## The pressure at which RbLuAsI (R3m) reaches the wanted lattice parameter c

The question was at which pressure the lattice parameter c of RbLuAsI (R3m) reaches 24.61 Å, to within 0.06 Å. I've tried to answer it with MACE-MPA-0 calculations in MACE 0.3.16. I should mention that I'm limited to 0, 1, 2 and 4 GPa, and runs at any other setting aren't possible.

At 0 GPa, the starting point, the result was 25.36 Å. Because pressure usually shortens the lattice parameters, a value that is too high tells you which side of the range to search. I therefore went to 2 GPa and got 24.60 Å. That falls within the tolerance, so no further runs were needed. Exactly 24.61 Å would, by interpolation between the runs, correspond to about 1.97 GPa.